**Finding the pressure that gives KLiTa2O6 (R32) a chosen minimum direct gap**

In this example we want to find the pressure at which the minimum direct gap of KLiTa2O6 (R32) comes to 2.748 eV, within 0.009 eV. We answer this with calculations using BLYP in Quantum ESPRESSO. It is important to know that the atomic positions and cell shapes came from an earlier relaxation with PBEsol. Only 0, 2, 4 and 8 GPa are available as settings for the runs, and any answer must be chosen from among them.

To get started, we calculate at 0 GPa and obtain 2.690 eV.

Since the first run sat at the edge of the available settings and its value was too low, all remaining candidates lie on one side. Of these, 4 GPa comes next, and it gives 2.798 eV.

A straight line through the last two runs reaches the target at about 2.1 GPa. The nearest setting available is 2 GPa, and it gives 2.747 eV.

That result is close enough to the target, 2.748 eV, and the search ends after three runs.